### Selecting from crystals of space group P-4m2 by transverse speed of sound

Sought here is a crystal among 16 crystals of space group P-4m2 with a transverse speed of sound of 1.639 km/s, within 0.100 km/s. Values come from SevenNet-l3i5 in SevenNet 0.13.0, one candidate at a time. Listed below is the volume per atom for each candidate, taken from earlier calculations.

```
candidate     volume per atom (Å³)
Gd2O3                       16.639
Fe3Ni3Pt2                   12.299
Ge3Sn                       26.331
TiFeNi3Pd3                  13.232
LiInSe2                     27.086
TiAlSb2                     30.948
In2SbP                      31.359
Al3GaSb2P2                  24.863
MnCoNi3Pd3                  12.968
ZnCuO2                      12.107
AlBP2                       14.863
TiAlP2                      21.649
Hf3Ti5N8                    10.502
TiAlN2                      11.509
TiAlAs2                     24.325
Ba3Sr3GaBiO2                31.375
```

The choice is guided by earlier results for crystals of space group P-4m2: where the volume per atom is larger, the transverse speed of sound is mostly lower.

A first calculation, for ZnCuO2, returns 1.828 km/s. That is too high, so a crystal with a larger volume per atom is next: TiFeNi3Pd3, whose volume per atom is 13.232 Å³. It gives 2.536 km/s. Against expectation, TiFeNi3Pd3 lands further from the target. Clearly volume per atom alone does not decide, and the search continues. Since the result exceeds the target, TiAlP2 follows, with a larger volume per atom of 21.649 Å³, and yields 3.078 km/s. Contrary to the rule of thumb, TiAlP2 takes the result away from the target, showing that volume per atom is not the whole story. Searching continues. With the value too high, Ba3Sr3GaBiO2 is tried next for its larger volume per atom of 31.375 Å³. Result: 1.622 km/s. That matches the target of 1.639 km/s, so this is the crystal the search was looking for. Total: four runs.